The question was which of 8 films with (100) faces that contain oxygen came to an ionisation energy of 7.21 eV, within 0.08 eV. Candidates were calculated one after the other with optB86b-vdW in VASP 6.6.1. Structures used here came from an earlier relaxation with PBEsol. For each candidate the band gap had been calculated before. The table gives these values.

| candidate | crystal structure | film | band gap (eV) |
|---|---|---|---|
| Sr2SeO3(100) | – | 10 Å, Se at the surface | 1.34 |
| SrO2(100) | – | 10 Å, O at the surface | 2.20 |
| TiO2(100) | P4_2/mnm | 9.2 Å | 2.43 |
| Ga2O3(100) | C2/m | 6.0 Å | 2.28 |
| YVO4(100) | I4_1/amd | 3.6 Å | 3.31 |
| AlIn2Cu3O6(100) | – | 14 Å, O at the surface | 0.20 |
| YNbO4(100) | P2_1 | 15.3 Å | 2.55 |
| Sr2SO3(100) | – | 10 Å, S at the surface | 1.80 |

Guide for the choice: in earlier results for films with (100) faces that contain oxygen, those with a larger band gap mostly also had a higher ionisation energy.

1. A first calculation on Sr2SO3(100) gave an ionisation energy of 5.30 eV.
2. Below target, so the search went to YVO4(100), whose band gap of 3.31 eV is larger. Result: 7.16 eV.

That matched the target of 7.21 eV within the tolerance, and the search among crystals stopped here.